We have 10 crystals that contain thorium and want one with a formation energy of -1.65 eV/atom, give or take 0.10 eV/atom. The formation energy is obtained from r2SCAN calculations in the unnamed code, for one candidate after another.

The mean nearest-neighbour distance of each candidate is known from earlier calculations and is listed below.

```json
[
  {"candidate": "ThPbI2Br4", "structure": "Cc", "mean nearest-neighbour distance (Å)": 2.9307},
  {"candidate": "ThCd2", "structure": "P6/mmm", "mean nearest-neighbour distance (Å)": 3.0784},
  {"candidate": "ThPb", "structure": "I4_1/amd", "mean nearest-neighbour distance (Å)": 3.3114},
  {"candidate": "ThPb", "structure": "P4/mmm", "mean nearest-neighbour distance (Å)": 3.4340},
  {"candidate": "ThPt2B2C", "structure": "I4/mmm", "mean nearest-neighbour distance (Å)": 1.9557},
  {"candidate": "ThPbBr6", "structure": "P-31c", "mean nearest-neighbour distance (Å)": 2.8736},
  {"candidate": "ThZr2O6", "structure": "C2/m", "mean nearest-neighbour distance (Å)": 2.0676},
  {"candidate": "ThPbI6", "structure": "P-31c", "mean nearest-neighbour distance (Å)": 3.1013},
  {"candidate": "Th2Pb2IBr11", "structure": "P1", "mean nearest-neighbour distance (Å)": 2.8854},
  {"candidate": "ThZrTiO6", "structure": "Cm", "mean nearest-neighbour distance (Å)": 1.9986}
]
```

Earlier results for crystals that contain thorium show that those with a larger mean nearest-neighbour distance mostly have a higher formation energy. This guides the choice of the next candidate.

The search begins with ThCd2, which gives -0.21 eV/atom. The value exceeds the target, so we turn to a crystal with a smaller mean nearest-neighbour distance. For ThZr2O6, at 2.0676 Å, the result is -3.83 eV/atom. Since this falls short, we choose a candidate with a larger mean nearest-neighbour distance, namely ThPbI2Br4 (2.9307 Å). Its result is -1.62 eV/atom. The calculation for ThPbI2Br4 gives -1.62 eV/atom, which is within the tolerance. The search took three runs.